Runs with PBE in VASP are used to pin down the strain along [001] under uniaxial stress at which the volume per atom of Al2NiRh (P4/mmm) equals 12.922 Å³, to within 0.005 Å³. Worth bearing in mind that runs are limited to -1.2, 0, +1.2 and +2.4 %.

Starting at 0 %, the result is 12.854 Å³. Current result too low. Physically, stretching a crystal usually gives it more volume. That points towards +1.2 %, which returns 12.891 Å³. By a linear estimate the target sits at about +2.2 %, so the next run is at the nearest available setting, +2.4 %. Result: 12.925 Å³. That is near enough to 12.922 Å³. Search finished after three runs.

All runs so far, in the order they were made:

| strain (%) | volume per atom (Å³) |
|---|---|
| 0 | 12.854 |
| 1.2 | 12.891 |
| 2.4 | 12.925 |